The question is which of 12 crystals that contain potassium has a volume per atom of 28.1 Å³, within 1.0 Å³. I calculated the volume per atom for one candidate at a time, with LDA in VASP 6.6.1.

This table lists the known mean atomic mass of every candidate.

```
candidate     structure  mean atomic mass (u)
KCl           NiAs type                 37.27
KHCO2              Cmcm                 16.82
KCdCO3F           P-6m2                 32.93
KCl         zinc blende                 37.27
K2Pd             P4/mmm                 61.54
KBr           NiAs type                 59.50
K2Se       antifluorite                 52.39
K3Pd         Cu3Au type                 55.93
KI            CsCl type                 83.00
K2TaCl6           Fm-3m                 52.43
K3Ba              Fm-3m                 63.66
KF          zinc blende                 29.05
```

For crystals that contain potassium, earlier results link the two properties. Those with a higher mean atomic mass mostly have a larger volume per atom. I picked candidates on that basis.

I started with K2Se, which gives 34.6 Å³.

Too high, so I picked KCl (NiAs type), whose mean atomic mass is lower at 37.27 u. Its result is 28.2 Å³.

That settles it, after two runs in total.